At which biaxial strain in the (001) plane does the density of AgF (CsCl type) come to 8.20 g/cm³, to within 0.01 g/cm³? Calculations with PBEsol in VASP 6.6.1 are used to answer this. Calculations are available only at the following settings: -2, -1, 0, +1 and +2 %.

The initial setting is 0 %, and the corresponding result is 8.18 g/cm³. So far the result is too low. It is known that stretching a crystal usually lowers its density. The search therefore moves to -2 %, which yields 8.29 g/cm³. The target thus lies between the results at -2 % and 0 %, so the next run is made at -1 %, between the two. It gives 8.24 g/cm³. The search ends without a setting that satisfies the tolerance. The results for -1 % and 0 %, which are adjacent among the available settings, bracket the target of 8.20 g/cm³, yet both fall outside the tolerance. The nearest result is 8.18 g/cm³, at 0 %. A straight line between the two points meets the target at approximately -0.3 %.

For reference, all runs are summarised below in chronological order.

| strain (%) | density (g/cm³) |
|---|---|
| 0 | 8.18 |
| -2 | 8.29 |
| -1 | 8.24 |